We seek, among 8 crystals with the antifluorite structure, a crystal with a maximum zone-centre phonon frequency without LO shift of 111.4 cm⁻¹ to within 10.0 cm⁻¹. Each candidate is calculated in turn with HSE06, using the unnamed plane-wave code.

The table below gives the mean nearest-neighbour distance of every candidate, taken from earlier calculations.

| candidate | mean nearest-neighbour distance (Å) |
|---|---|
| Ag2O | 2.49 |
| Sn2C | 2.72 |
| Cu2C | 2.15 |
| Ca2C | 2.72 |
| Mg2C | 2.34 |
| Cu2O | 2.22 |
| Al2Co | 2.42 |
| Li2O | 1.98 |

Earlier results for crystals with the antifluorite structure show that those with a larger mean nearest-neighbour distance mostly have a lower maximum zone-centre phonon frequency without LO shift. This guides the choice among the candidates. The search starts with Cu2C, and the result is 345.0 cm⁻¹. The value is above the target, and the next candidate is therefore Ag2O, whose mean nearest-neighbour distance of 2.49 Å is larger. Its result is 106.6 cm⁻¹. This meets the target 111.4 cm⁻¹ within the tolerance, and the search among the crystals concludes after two runs.